# Choice of biaxial strain in the (0001) plane to reach a specified volume per atom for MoSe2 (P6_3/mmc)

The aim is to find the biaxial strain in the (0001) plane at which the volume per atom of MoSe2 (P6_3/mmc) reaches 19.27 Å³, to within 0.03 Å³. This is answered with PBE+D3(BJ) calculations in VASP. Calculations can be run only at the following settings: -2.25, -1.5, -0.75 and 0 %.

The first run, at 0 %, gives 19.74 Å³.

The value so far is too high. Since stretching a crystal usually gives it more volume, the next setting lies on the side this indicates, and -0.75 % gives 19.50 Å³.

On a linear estimate from the two most recent runs, the target lies near -1.47 %. A run at -1.5 %, the nearest available setting, gives 19.27 Å³.

This falls within tolerance, so the search is complete after three runs.